We want to find the pressure at which the maximum zone-centre phonon frequency without LO shift of AlN (wurtzite) comes to 719.19 cm⁻¹, to within 2.00 cm⁻¹, using PET-OMat-S calculations in UPET. The available settings are 0, 2, 4 and 8 GPa, and any answer must come from this list.

A first run at 0 GPa yields 704.14 cm⁻¹.

The first run already used the setting at the end of the range, and its value came out too low. Only settings on one side remain, so the next run used 2 GPa, which gave 712.08 cm⁻¹.

A linear estimate from the two most recent runs gives about 3.8 GPa. The nearest available setting is 4 GPa, which yields 720.22 cm⁻¹.

That result falls inside the tolerance, and the search ends after three runs.

The table below lists all runs described above, in the order in which they were made.

| pressure (GPa) | max. phonon at Γ, no LO shift (cm⁻¹) |
|---|---|
| 0 | 704.14 |
| 2 | 712.08 |
| 4 | 720.22 |